Aim of this series: pick out, from 10 crystals that contain aluminium, a crystal with a formation energy of −0.28 eV/atom within 0.04 eV/atom, calculating one candidate at a time with LDA in GPAW.

For each candidate the volume per atom had been calculated before. The table gives these values.

| candidate | structure | volume per atom (Å³) |
|---|---|---|
| AlN | rock salt | 8.11 |
| Al2InAsP2 | Imm2 | 22.24 |
| Al2PN | R3m | 14.64 |
| Al3GaSbAs3 | R3m | 23.75 |
| Al5W | R-3c | 14.85 |
| AlGaIn2Sb4 | P-42m | 30.52 |
| Al3Mo2 | I4/mmm | 14.80 |
| Al3Hg5 | C2 | 20.82 |
| GaAlN2 | R3m | 10.90 |
| Al3NiPtIr | P4mm | 12.87 |

Among crystals that contain aluminium, a larger volume per atom had mostly gone with a higher formation energy in earlier results. The search was steered by this.

The first crystal calculated was AlN, with a result of −1.59 eV/atom.

Too low, so a crystal with a larger volume per atom was taken next: Al3GaSbAs3 (volume per atom 23.75 Å³). It gave −0.33 eV/atom.

Result too low. Moved to a larger volume per atom with AlGaIn2Sb4 (30.52 Å³): −0.11 eV/atom.

Stopped the search after three runs. The results and the search rule placed the volume per atom of the wanted crystal between 23.75 Å³ and 30.52 Å³. No remaining candidate had a volume per atom in that range. The closest was Al3GaSbAs3, with −0.33 eV/atom.